Using PBE in the unnamed code, I searched for the uniaxial strain along x that brings the volume per atom of Co (hcp) to 10.71 Å³, within 0.02 Å³. Runs can be done at -2.31, -1.33, 0 and +0.62 % and at no other setting.

My first run was at 0 %. It gave 10.87 Å³.
The value so far is too high. Since stretching a crystal usually gives it more volume, I moved to -1.33 %, which gave 10.72 Å³.
Since this lies within the tolerance, no further runs were needed. The search took two runs in total.